Setting the density of HfSnO4 (Cmmm) through the choice of biaxial strain in the (001) plane

Task: find the biaxial strain in the (001) plane at which HfSnO4 (Cmmm) has a density of 7.53 g/cm³ ± 0.02 g/cm³, using PBE in CP2K. Calculations are limited to the settings 0, +1, +2 and +3 %.

A first calculation at 0 % yields 7.87 g/cm³.

The value so far is too high. Since stretching a crystal usually lowers its density, the next setting is +2 %, which gives 7.65 g/cm³.

A linear estimate based on the last two runs gives about +3.1 %. The closest setting available is +3 %, with 7.54 g/cm³.

That meets the target 7.53 g/cm³ within the tolerance. Search complete after three runs.